Among 10 point defects in crystals that contain silicon, we looked for a maximum gap near the Fermi level of 0.51 eV, within 0.03 eV. The maximum gap near the Fermi level was computed with r2SCAN in GPAW 26.7.0 for one candidate at a time. The table below lists the change in volume per atom of each candidate from earlier calculations.

```
candidate   crystal structure                      defect  change in volume (%)
MgSiO3                    R3c   F-doped, cell of 40 atoms                 4.015
Si                       C2/m                    3.12% Ga                 0.494
SiGe9                     I-4   P-doped, cell of 40 atoms                 1.031
Si2GeSn                   R3m  As-doped, cell of 28 atoms                −0.867
Si3Ge5                   P3m1                    3.33% Sb                 1.162
Mg2Si            antifluorite   P-doped, cell of 24 atoms                −0.966
Si5Ge2                   Imm2   C-doped, cell of 28 atoms                −4.785
Be2SiGeAs4                I-4  Te-doped, cell of 32 atoms                 1.883
Ti2Si3C5                 P3m1  Sc-doped, cell of 30 atoms                 1.364
Si5Ge7                     R3  As-doped, cell of 24 atoms                 1.033
```

We guided the choice by a trend seen in earlier results for point defects in crystals that contain silicon. Those with a larger change in volume per atom mostly show a larger maximum gap near the Fermi level.

The first candidate is As-doped Si2GeSn. Its maximum gap near the Fermi level is 0.47 eV. The result falls short of the target. Si with 3.12% Ga, with its larger change in volume per atom of 0.494 %, gives 0.53 eV. The result is within the tolerance, so the search ends with this crystal after two runs.